## On the pressure required for a specified band gap in CdS (zinc blende)

The question considered here is which pressure brings the band gap of CdS (zinc blende) to 0.99 eV, to within 0.01 eV. It is answered by calculations in Elk 10.4.9 with LDA. The crystal structures used in these calculations had previously been relaxed with PBEsol. Runs were possible at 0, 2, 4 and 6 GPa only, and the discussion below is confined to these settings.

The search begins at 0 GPa, where the result is 0.86 eV. The value obtained at the extreme setting used first is too low. This leaves only the settings on one side to be examined, beginning with 4 GPa, for which the calculation gives 0.98 eV. The result agrees with the target of 0.99 eV to within the tolerance, so no further runs are required.